**Finding the pressure that gives Sn2Se3S (P3m1) its target volume per atom**

The question for Sn2Se3S (P3m1) is at which pressure its volume per atom reaches 22.1 Å³, within 0.1 Å³. We answer it with PBE+D3(BJ) calculations in CP2K. The choice is restricted to the settings we can actually run, which are 0, 1.5, 3, 4.5 and 6 GPa.

We start at 0 GPa and get 24.9 Å³. So far the result is too high. We know that pressure lowers the volume per atom, so that points to 3 GPa as the next setting. It gives 23.2 Å³.

A straight line through the last two runs reaches the target at about 4.9 GPa. The nearest available setting is 4.5 GPa, which gives 22.6 Å³. The straight line through the two most recent runs hits the target around 5.8 GPa. At 6 GPa, the nearest available setting, we get 22.1 Å³. That is inside the tolerance, so the search stops here after four runs.

The table below lists every run from this memo in the order it was carried out.

```
pressure (GPa)	volume per atom (Å³)
0	24.9
3	23.2
4.5	22.6
6	22.1
```